Choice of share of Ge replaced by Si for a set maximum zone-centre vibration frequency of GeO2 (rutile)

The question is at which share of Ge replaced by Si the maximum zone-centre vibration frequency of GeO2 (rutile) reaches 926 cm⁻¹, within 5 cm⁻¹. Calculations with PBEsol in Quantum ESPRESSO 7.5 answer it. Runs are available only at the following settings: 0, 25, 50, 75 and 100 %.

The search starts at 25 %. The value there is 847 cm⁻¹. The result is too low. A second point is needed to find the direction. At 50 % the value is 879 cm⁻¹. The last two runs define a straight line. It meets the target at about 87 %. At 75 %, the nearest setting, the value is 905 cm⁻¹. A straight line through the two latest points reaches the target at roughly 95 %. The setting 100 % comes closest. The run there gives 926 cm⁻¹. This lies within the tolerance, and the search ends.